The task is to pick from 15 crystals that contain copper the one whose maximum zone-centre phonon frequency without LO shift is 136.6 cm⁻¹, to within 10.0 cm⁻¹. Each candidate in turn is calculated with MACE-MPA-0, using MACE 0.3.16.

The table below shows the mean nearest-neighbour distance of each candidate, as found in earlier calculations.

```
candidate,structure,mean nearest-neighbour distance (Å)
Y3Zn2Cu,P4/mmm,3.06
Mn2CoCuGe2,P-6m2,2.47
CuO,wurtzite,1.96
BaCuO2,Pmma,2.15
Al3Cu3AgPt5,P2/m,2.64
Nb3Co2Cu,P4/mmm,2.69
HfCo2Cu,P3m1,2.52
AlCu2Ag,F-43m,2.64
ZnCuO2,P4/mmm,2.13
Al2Ga2Cu7,P-6m2,2.44
CuSnO2,I4mm,2.12
AlCu2Ru,Heusler,2.57
Mg2Cu2SiGeO8,Imm2,1.82
TaCu,R-3m,2.78
Cu6PbO5,I4mm,2.02
```

A guide for crystals that contain copper: when the mean nearest-neighbour distance is larger, the maximum zone-centre phonon frequency without LO shift is mostly lower. Earlier results show this.

We start with ZnCuO2, which gives 379.5 cm⁻¹. The value is too high. Next comes Al3Cu3AgPt5, whose mean nearest-neighbour distance is larger, at 2.64 Å. It gives 263.1 cm⁻¹. Since the value is too high, the next candidate has a larger mean nearest-neighbour distance. That is TaCu, with 2.78 Å. Its result is 169.9 cm⁻¹. This lies above the target. We move to a larger mean nearest-neighbour distance and pick Y3Zn2Cu (3.06 Å). It gives 134.8 cm⁻¹. This crystal fits. No further candidate is needed.